**Setting thickness of a film with (10-10) faces so that AlCu (R-3m) has the wanted density of states near the Fermi level**

Target: a density of states near the Fermi level of 0.317 states/eV per atom for AlCu (R-3m), with a tolerance of 0.008 states/eV per atom. The setting to vary is the thickness of a film with (10-10) faces, and the calculations use PBEsol in VASP. The settings available for the runs are 4, 4.8, 5.6 and 6.4 Å, and no others.

We start at 4 Å and get 0.476 states/eV per atom. The value from the first run, made at the extreme setting, is too high. With only one direction left, we take 4.8 Å next. The result is 0.471 states/eV per atom. The last step went the right way but not far enough, so we go further, to 5.6 Å. It gives 0.386 states/eV per atom. This moved in the right direction, though not far enough. The next run is further on, at 6.4 Å, and gives 0.321 states/eV per atom. This is within the tolerance, so the search ends here.